At what pressure does the mean nearest-neighbour distance of WSe2 (R3m) come to 2.5278 Å, within 0.0007 Å? Calculations with PBE+D3(BJ) in GPAW 26.7.0 will settle this. The calculations are limited to a fixed set of settings, namely 0, 1, 2 and 3 GPa, and no values in between are available.

Starting at 3 GPa, we find 2.5228 Å. The value so far is too low. Since pressure usually brings the atoms closer together, the next setting should lie on the side this indicates, and so we take 2 GPa, which gives 2.5262 Å. That moved toward the target without reaching it. The next run is further on, at 0 GPa, and gives 2.5337 Å. Since the results at 0 GPa and 2 GPa bracket the target, the next run is at 1 GPa, in between. We obtain 2.5299 Å. No available setting meets the tolerance. The target of 2.5278 Å lies between the results for the neighbouring settings 1 GPa and 2 GPa, yet both miss it by too much. The nearest is 2 GPa, with 2.5262 Å, and linear interpolation places the target at roughly 1.6 GPa.